Finding the pressure at which TaVSe5 (I4mm) reaches a target lattice parameter c

We sought the pressure at which the lattice parameter c of TaVSe5 (I4mm) reaches 11.63 Å, within 0.04 Å, using PBEsol calculations in the unnamed code. Within this study, runs can be made at 0, 1, 2 and 4 GPa and at no other setting.

A first calculation at 0 GPa results in 11.71 Å. At this stage the result was too high. It is known that pressure usually shortens the lattice parameters, so 1 GPa was chosen next, giving 11.50 Å. Neither 0 GPa nor 1 GPa, which are neighbouring settings, gives a result within the tolerance, although the target of 11.63 Å lies between their values. The closest result is that of 0 GPa, namely 11.71 Å. A linear estimate between the two points gives about 0.4 GPa.